**Looking among crystals that contain lithium for one with a given maximum zone-centre phonon frequency without LO shift**

Out of 13 crystals that contain lithium, which one has a maximum zone-centre phonon frequency without LO shift of 562.28 cm⁻¹ within 20.00 cm⁻¹? Candidates are calculated one at a time with r2SCAN+D3(BJ)-ATM in the unnamed code to answer this. Earlier calculations already give the volume per atom for every candidate, as listed here:

```
candidate           volume per atom (Å³)
LiAgO (I4/mmm)                    12.986
LiScO2 (P6_3/mmc)                 12.371
LiTaS3 (R3c)                      18.816
LiNbS3 (R3c)                      19.147
KLiNb2O6 (R3m)                    12.658
LiO (P6_3/mmc)                     7.837
Li4AsH (I4_1/a)                   14.712
LiAuO (I4/mmm)                    13.171
LiAl3 (Cu3Au type)                15.752
LiAg3O2 (R-3m)                    15.982
LiNbO2 (P6_3/mmc)                  9.426
Li3LaBi2 (P-3m1)                  24.081
LiTaSe3 (R3c)                     21.701
```

Since earlier results for crystals that contain lithium show that a larger volume per atom mostly comes with a lower maximum zone-centre phonon frequency without LO shift, that relation is used to decide which candidate to try.

First up is LiScO2, with a result of 943.76 cm⁻¹. Being too high, this calls for a candidate with a volume per atom that is larger. LiTaSe3, at 21.701 Å³, gives 309.94 cm⁻¹. Following a linear estimate based on the last two results, a volume per atom near 17.986 Å³ should hit the target. Among the candidates left, LiTaS3 (18.816 Å³) is nearest and gives 468.23 cm⁻¹. The last two results, joined by a straight line, suggest a volume per atom of about 17.102 Å³. That makes LiAg3O2 the next choice, with 15.982 Å³, and it returns 830.18 cm⁻¹. Going by the results so far and the rule that guided the search, the crystal we want should have a volume per atom somewhere between 15.982 Å³ and 18.816 Å³, but none of the candidates still untried falls in that range. The closest result came from LiTaS3, at 468.23 cm⁻¹, so this is where the search ends after four runs.